The aim here is to find the share of Se replaced by Te at which Ga2SeS (single layer) has a lattice parameter a of 3.859 Å, to within 0.009 Å. The runs were done with SevenNet-l3i5 in SevenNet. Calculations are available only at the following settings: 0, 25, 50, 75 and 100 %.

The first run, at 25 %, gives 3.771 Å. That is too low, and one run alone does not show which way to move, so a second run was made at 0 %. It gives 3.732 Å. A straight-line estimate through the last two runs lands at about 81 %. Since 75 % is the nearest available setting, that was run next, giving 3.857 Å. That meets the target within the tolerance, which ends the search after three runs.